Using PET-MAD-S 1.6 in UPET, I searched for the strain along [010] under uniaxial stress at which the density of ZrHf2TiO8 (Pm) equals 7.698 g/cm³, within a tolerance of 0.006 g/cm³. As it stands, we can compute results at -1.6, -0.8, 0, +0.8 and +1.6 % and at no other settings.

I began at 0 %, which gave 7.666 g/cm³. It is known that stretching a crystal usually lowers its density. As the value was too low, the next run used −1.6 %, and the result was 7.728 g/cm³. The last two runs, joined by a straight line, suggest about −0.83 %. At −0.8 %, the nearest setting available, the result was 7.697 g/cm³. As this is within the tolerance, no further runs were needed. The search took three runs in total.